### Screening crystals that contain silicon for a particular band gap

Which of 11 crystals that contain silicon has a band gap of 2.22 eV, within 0.10 eV? The band gap is calculated with LDA in GPAW, one candidate at a time. All structures entered the calculations already relaxed, the relaxation having been done with PBEsol. Each candidate's mean atomic mass is known from the outset and appears in the table below.

```
candidate      structure  mean atomic mass (u)
Si2Ge               Imma                  42.9
Zr3Si3N8             P-6                  33.6
Ce2FeRuSi2         P-4m2                  82.2
Ti3PtSi4              Pm                  56.4
Si3Ge3N8              Pm                  29.6
SiGePbC             P3m1                  80.0
Co3RuSi8            Cmmm                  41.9
Mg4Si2GeSnO12         P1                  26.8
Si3Ge              P-4m2                  39.2
Ca2Si2As2PBr3         Cm                  55.7
HfSiGeSnO8          Imm2                  43.8
```

In crystals that contain silicon, as earlier calculations show, a higher mean atomic mass mostly coincides with a smaller band gap. The search takes this tendency as its guide.

The search starts with Si3Ge3N8, which gives 3.25 eV. With the value above the target, HfSiGeSnO8 is chosen for its higher mean atomic mass of 43.8 u. Its result is 2.23 eV. This is the crystal the search was meant to find, and it took two runs to reach it.